This entry determines, by calculations with PET-MAD-S 1.6 in UPET, the biaxial strain in the (001) plane that brings the mean nearest-neighbour distance of ZrHfSi2Ge4O16 (C2/m) to 1.854 Å within 0.001 Å. Runs can be performed only at -2.25, -1.5, -0.75 and 0 %.

A first run at 0 % gives 1.864 Å.
The last value was too high, and stretching a crystal usually moves its atoms apart. Accordingly, -0.75 % is tried next and yields 1.860 Å.
The last step went the right way but not far enough, so the next run is at -1.5 %, further on. It gives 1.857 Å.
Linear estimation from the last two runs suggests -2.25 %. Taking the nearest available setting, -2.25 %, one obtains 1.854 Å.
That result lies within the tolerance, and the search is complete.

All runs are summarised in the table below, in chronological order.

```
strain (%)  mean nearest-neighbour distance (Å)
0                                         1.864
-0.75                                     1.860
-1.5                                      1.857
-2.25                                     1.854
```